We search among 9 crystals of four elements for a crystal with a minimum direct gap of 1.715 eV, within 0.060 eV. We calculate the minimum direct gap for one candidate at a time with PBE in VASP 6.6.1. The following table collects the mean nearest-neighbour distance of each candidate as obtained in earlier calculations.

| candidate | structure | mean nearest-neighbour distance (Å) |
|---|---|---|
| ZrTiGe2O6 | P4/mmm | 2.1158 |
| BiSb3Te4S2 | Cm | 2.8830 |
| Al2B2PN3 | Amm2 | 1.7797 |
| CdSi2SnO7 | C2 | 1.7330 |
| YSc8InN10 | P-1 | 2.2296 |
| LaGaIn2O6 | R3 | 2.0956 |
| BeBi3PS4 | P-43m | 2.4295 |
| SrSn2PbO6 | P4mm | 2.1835 |
| Y2ScInN4 | I4/mmm | 2.3328 |

The choice of candidates follows a trend seen in earlier results for crystals of four elements. In these, a larger mean nearest-neighbour distance usually comes with a smaller minimum direct gap. The search begins with CdSi2SnO7, which yields 2.774 eV. The result lies above the target, which points to SrSn2PbO6 with its larger mean nearest-neighbour distance of 2.1835 Å. It yields 1.694 eV. This makes it the crystal sought, and the search stops here.